To find out at which pressure the lattice parameter a of Li4NbO4 (I4/m) equals 7.28 Å to within 0.02 Å, a series of PBEsol calculations was run in SIESTA. Only the settings 0, 4, 8, 12 and 16 GPa were available for the runs.

I started with a run at 0 GPa, which gives 7.65 Å. Physics gives a clear hint here: pressure usually shortens the lattice parameters. With the value too high, the next setting to try was 8 GPa, and it produced 7.44 Å. The previous step went the right way without getting far enough, and so the next run at 12 GPa, further on, gives 7.35 Å. From a linear estimate based on the last two runs, the target should be reached at about 15.1 GPa. Running at the nearest available setting, 16 GPa, gives 7.27 Å. This is close enough to the target of 7.28 Å, so the search ended after four runs.